The question addressed is which of 12 crystals that contain mercury has a transverse speed of sound of 1.45 km/s, within 0.03 km/s. The transverse speed of sound is calculated one candidate at a time with PBEsol in VASP. The following table gives the mean atomic mass, already known, for each candidate.

| candidate | mean atomic mass (u) |
|---|---|
| Cd5HgSe6 (P31m) | 103.0 |
| MgCdHgS3 (P3m1) | 72.2 |
| CdHgTeSe (Pmm2) | 129.9 |
| Li3Hg (Cu3Au type) | 55.4 |
| Cu2HgSiTe3S (Cm) | 96.3 |
| Cd3Hg3SeS5 (P3m1) | 98.2 |
| Cd3HgS4 (P-43m) | 83.3 |
| CdHg4Te5 (Imm2) | 155.3 |
| Cs2HgSnTe4 (I-42m) | 136.9 |
| MgHgTe2 (P6_3mc) | 120.0 |
| LaCdHg2 (Heusler) | 163.1 |
| Cs2HgSe (Heusler) | 136.3 |

In choosing candidates, use is made of earlier results for crystals that contain mercury, in which a lower transverse speed of sound was mostly found where the mean atomic mass was higher.

A first calculation was made for Cd3Hg3SeS5, giving 1.58 km/s.

Since the result was too high, MgHgTe2 was chosen next for its higher mean atomic mass of 120.0 u. A value of 1.45 km/s was obtained.

Since this crystal meets the target, it is taken as the result of the search, which required two runs.